Target: a mean nearest-neighbour distance of 2.099 Å, give or take 0.020 Å. Candidates: 14 crystals that contain phosphorus. Method: LDA in CP2K 2026.2, one crystal per run.

For each candidate we already have the mean atomic mass:

```
candidate  structure  mean atomic mass (u)
B2PN            P3m1                  16.7
ZrP        rock salt                  61.1
Ga2InSb2P       P3m1                  88.1
CoNiPI          P3m1                  68.9
Al4AsP3           Pm                  34.5
In4SbAsP2      P-42m                  89.7
Al4As3P           Pm                  45.5
AlInAsP       Pmn2_1                  61.9
GaIn3P4        I-43m                  67.3
B4SbP3         P-43m                  32.2
GaAlP2          Pmmn                  39.7
CdSnP2           R3m                  73.3
B4Sb3P         P-43m                  54.9
Ga2PN           Amm2                  46.1
```

Earlier results on crystals that contain phosphorus link the two properties. Where the mean atomic mass is higher, the mean nearest-neighbour distance is mostly larger as well, and this guides which candidate to try.

The first crystal calculated is In4SbAsP2. Result: 2.593 Å. Since that is too high, we pick a crystal with a lower mean atomic mass, namely B4Sb3P at 54.9 u. It gives 2.093 Å. That matches the target of 2.099 Å, so this crystal is the one, found after two runs.